# Finding the share of N replaced by P at which Li2CN2 (I4/mmm) reaches a chosen lattice parameter a

This part asks at which share of N replaced by P the lattice parameter a of Li2CN2 (I4/mmm) comes to 4.839 Å, with a tolerance of 0.060 Å. To answer this, calculations were run with PBEsol in VASP 6.6.1. No settings other than 0, 25, 50, 75 and 100 % can be used in the calculations.

The first run, at 25 %, gives 4.003 Å. So far the value is too low, and one run cannot tell which way to go. The second run, at 0 %, gives 3.659 Å. The last two results suggest, using a straight line, that the target lies at about 86 %. The run at 75 %, the nearest available setting, gives 4.592 Å. A straight line through the last two runs reaches the target at about 95 %. The nearest setting available is 100 %, which gives 4.871 Å. The result is within the tolerance, so the search is complete after four runs.

The following table gathers every run from this section, listed in the order they were made.

| share replaced (%) | a (Å) |
|---|---|
| 25 | 4.003 |
| 0 | 3.659 |
| 75 | 4.592 |
| 100 | 4.871 |